Finding the pressure that gives PHF2 (P2_12_12_1) the wanted volume per atom

We seek the pressure at which PHF2 (P2_12_12_1) attains a volume per atom of 10.98 Å³ to within 0.10 Å³, determining it through rev-vdW-DF2 calculations in VASP. Calculations are available only at 0, 1.5, 3 and 6 GPa, so the answer has to be drawn from these settings.

Starting at 0 GPa, one obtains 12.91 Å³.

The result so far was too high, and since pressure lowers the volume per atom, the next run used 3 GPa, which gave 10.98 Å³. This value is within the tolerance of the target, so no further runs were needed, and the search was complete after two runs.